# Matching a prescribed mean nearest-neighbour distance within crystals that contain lead

This section identifies which of 14 crystals that contain lead has a mean nearest-neighbour distance of 2.704 Å, within 0.040 Å. The mean nearest-neighbour distance is calculated for one candidate at a time with r2SCAN in the unnamed plane-wave code. The mean atomic mass of each candidate is already known and is listed below.

| candidate | mean atomic mass (u) |
|---|---|
| PtPb2 (fluorite) | 203 |
| Be2Pb2AsP3 (R3m) | 75 |
| Ba2TiPbO6 (P4/mmm) | 63 |
| Ga8Pb3 (Immm) | 107 |
| Pb3SeS2 (I4/mmm) | 127 |
| Ti2SnPbO6 (P4/mmm) | 52 |
| HfTi2Pb3O9 (Cmmm) | 69 |
| Li2SiPb (P6_3/mmc) | 62 |
| Cd2Pb2Te3Se (P3m1) | 138 |
| Ba2TiPbO6 (P4mm) | 63 |
| Ba2NbPbO6 (Amm2) | 67 |
| Sn9Pb (C2) | 128 |
| AgSiPb (P6_3/mmc) | 114 |
| Cs2Pb2IBr5 (I4/mmm) | 121 |

Earlier results for crystals that contain lead show that those with a higher mean atomic mass mostly have a larger mean nearest-neighbour distance. This trend guides the choice of candidates.

1. The first candidate is PtPb2, with a mean nearest-neighbour distance of 2.925 Å.
2. This is too high, so a crystal with a lower mean atomic mass is taken next: Cd2Pb2Te3Se, whose mean atomic mass is 138 u. It gives 2.896 Å.
3. A result above the target calls for a crystal with a lower mean atomic mass. The next candidate, Cs2Pb2IBr5 (121 u), gives 3.236 Å.
4. Against the expected trend, Cs2Pb2IBr5 gives a result further from the target. The mean atomic mass is evidently not the only factor, and the search goes on. As the result exceeds the target, the next candidate has a lower mean atomic mass. This is Ba2NbPbO6, at 67 u, which gives 2.137 Å.
5. By a linear estimate, the target corresponds to a mean atomic mass of about 95 u. Ga8Pb3, whose mean atomic mass of 107 u is nearest among the remaining candidates, yields 2.720 Å.

The result matches the target of 2.704 Å within the tolerance, so this is the crystal that was looked for.